At which biaxial strain in the (001) plane does the density of La2Ga3Ir2Sb3 (Cm) come to 8.61 g/cm³, within 0.01 g/cm³? This was determined from PBE calculations in SIESTA 5.4.2. Only the settings -1, 0, +1 and +2 % are accessible in the present set of runs.

We started at 0 %, which gives 8.69 g/cm³. At this stage the result was too high. It is known that stretching a crystal usually lowers its density, so +1 % was chosen next, giving 8.61 g/cm³. Since this result is within the tolerance, no further runs were needed. In total, the search took two runs.